We look for the strain along [001] under uniaxial stress that brings the transverse strain of ZrO2 (I4_1/amd) to 0.185 %, with a tolerance of 0.020 %. Each run uses rigid-ion Morse in LAMMPS. For this task, you pick your runs from -1, -0.5, +0.5 and +1 % and from nothing else.

Run one uses −0.5 % and returns 0.094 %. So far the result is too low. We know that a crystal that is stretched in one direction usually shrinks across it. This tells us which side to search, and the next run uses −1 %, which gives 0.191 %. The value is within the tolerance, and the search ends after two runs.